## A search over the strain along [010] under uniaxial stress for a target transverse strain in Ru2SiGe (P2_1)

The question here is at which strain along [010] under uniaxial stress the transverse strain of Ru2SiGe (P2_1) reaches -0.532 %, within 0.050 %. Calculations with r2SCAN in the unnamed code answer it. Since the calculations can only be done at -1.5, -0.75, +0.75 and +1.5 %, the question really comes down to which of these settings gets closest.

At +0.75 %, the starting point, the result is -0.264 %. The current result is too high, and a crystal that is stretched in one direction usually shrinks across it. Putting those two together, the next setting to try was +1.5 %. It gave -0.519 %. The run at +1.5 % gives -0.519 %, which is within the tolerance. That makes two runs altogether.